Out of 13 crystals of three elements, I wanted one whose minimum direct gap came to 1.9 eV within 0.1 eV. I ran PBEsol calculations in GPAW with local orbitals, one candidate after another. All structures had been relaxed with r2SCAN first, and the calculations here were done on those. I already had the mean atomic mass for all candidates:

| candidate | mean atomic mass (u) |
|---|---|
| In2Ge2O7 (C2/m) | 44.3 |
| NaBeBi (P6_3/mmc) | 80.3 |
| NaInS2 (I-42d) | 50.5 |
| Si2GeO6 (C222) | 25.0 |
| Cs2ZrI6 (Fm-3m) | 124.3 |
| TiSnO3 (I4/m) | 42.9 |
| Cd2SeS (Pmn2_1) | 84.0 |
| Pb2TeSe (Cm) | 155.2 |
| BiVO4 (I4_1/a) | 54.0 |
| SiGe3O8 (C2/m) | 31.2 |
| K2PtCl4 (P4/mmm) | 59.3 |
| TaTlS3 (Pnma) | 96.3 |
| Mg2ZnO3 (P-6m2) | 27.0 |

In earlier results for crystals of three elements, the minimum direct gap was mostly smaller when the mean atomic mass was higher, which I used to pick the next candidate. The first candidate was Pb2TeSe, and its minimum direct gap came out as 0.7 eV. Too low, so I moved to a lower mean atomic mass and tried Cs2ZrI6, whose mean atomic mass is 124.3 u. The result was 1.7 eV. That was too low, so I took a crystal with a lower mean atomic mass next: TaTlS3, with a mean atomic mass of 96.3 u. It gave 0.5 eV. The step to TaTlS3 led away from the target, against expectation, so the mean atomic mass did not tell the whole story. The search continued. Since the value was too low, I went for In2Ge2O7, with a lower mean atomic mass of 44.3 u. It came out at 1.9 eV. In2Ge2O7 met the target with 1.9 eV, after four runs.